The question here is which pressure brings the mean nearest-neighbour distance of GaCo4Ge3 (Pmc2_1) to 2.371 Å, within 0.001 Å. We answer it with PBE calculations in VASP. The choice is limited to the settings that can actually be calculated, namely 0, 1.5, 3, 4.5 and 6 GPa.

The search opens at 0 GPa, with a result of 2.393 Å.
Physics gives a clear hint here, since pressure usually brings the atoms closer together. As the value so far is too high, the next step is 3 GPa, which yields 2.382 Å.
A straight line through the last two runs reaches the target at about 6.0 GPa. The nearest available setting is 6 GPa, which gives 2.371 Å.
That does it. At 6 GPa, the result of 2.371 Å meets the target of 2.371 Å, after three runs.